## On the choice of shear strain between [001] and [010] for a specified mean nearest-neighbour distance in TaNbAsP (Imm2)

We determine the shear strain between [001] and [010] for which the mean nearest-neighbour distance of TaNbAsP (Imm2) comes to 2.5630 Å, within 0.0006 Å, by a sequence of calculations with rev-vdW-DF2 in CP2K. At settings other than 0, +2.25, +4.5 and +6.75 %, no runs could be done.

The calculation at 0 % serves as a starting point and gives 2.5656 Å. At the outermost setting the first result exceeds the target. The remaining candidates all lie on one side of it, so +4.5 % follows, with the result 2.5581 Å. Drawing a straight line through the two most recent results gives an estimate of about +1.6 %. At the nearest available setting, +2.25 %, the value is 2.5628 Å. The result therefore agrees with the target of 2.5630 Å within the tolerance, and no further run is needed.